**Which of the crystals that contain aluminium has the wanted longitudinal speed of sound**

The question here is which of 12 crystals that contain aluminium has a longitudinal speed of sound of 6.6 km/s, within 0.1 km/s. The longitudinal speed of sound is calculated with r2SCAN in the unnamed code, one candidate at a time. Earlier calculations provide the volume per atom for all candidates. They are collected here.

| candidate | structure | volume per atom (Å³) |
|---|---|---|
| Al3CoAg | P3m1 | 15.22 |
| Al5Ga3As4P4 | Cm | 22.14 |
| Al3CuAg | P3m1 | 16.07 |
| Sc4AlN5 | Immm | 10.81 |
| TaAlO4 | I4_1/amd | 10.57 |
| AlGaIn2Se6 | P-6m2 | 24.59 |
| Al5GaAs3N3 | P3m1 | 15.94 |
| Al2CoRu | P4/mmm | 12.35 |
| Al2RhIr | P3m1 | 14.43 |
| Li2TiAl | Heusler | 14.69 |
| Al3NiPtIr | P4mm | 13.20 |
| Al5InAs6 | Pmm2 | 23.70 |

In earlier results for crystals that contain aluminium, the longitudinal speed of sound was mostly lower when the volume per atom was larger. The next candidate is chosen with this in mind. Starting with Sc4AlN5, we obtain 10.2 km/s. The value is too high, which points to a larger volume per atom. The next choice, Al5InAs6 at 23.70 Å³, yields 5.6 km/s. A linear estimate from the last two results points to a volume per atom of about 20.90 Å³. The closest candidate left is Al5Ga3As4P4, at 22.14 Å³. It gives 6.1 km/s. Too low. Moving to a smaller volume per atom, the search takes Al5GaAs3N3, at 15.94 Å³, which returns 6.6 km/s. That matches the target of 6.6 km/s, so this crystal is the one sought.